We search 11 crystals of space group R-3m that contain nitrogen for one with a density of states near the Fermi level of 0.14 states/eV per atom, allowing 0.01 states/eV per atom either way. Each candidate is calculated on its own, with PBE in GPAW.

Before we start, it helps to look at the volume per atom of each candidate. These values come from earlier calculations:

| candidate | volume per atom (Å³) |
|---|---|
| TiMoN2 | 9.835 |
| In2TeN | 20.874 |
| Hf2PN | 14.821 |
| Ti2PN | 12.413 |
| Hf2CN | 12.222 |
| Ti2CN | 9.896 |
| Zr2CN | 12.539 |
| Zr2PN | 15.149 |
| Sn2NCl | 20.903 |
| ZrMoN2 | 11.026 |
| Pb2BrN | 24.303 |

We can use a trend seen in earlier results for crystals of space group R-3m that contain nitrogen. Those with a larger volume per atom mostly have a lower density of states near the Fermi level, which tells us where to look.

We begin with ZrMoN2, and the result is 0.55 states/eV per atom.

Too high. So we look for a larger volume per atom and choose Pb2BrN, at 24.303 Å³. Its result is 0.13 states/eV per atom.

We have found our crystal, so the search is finished.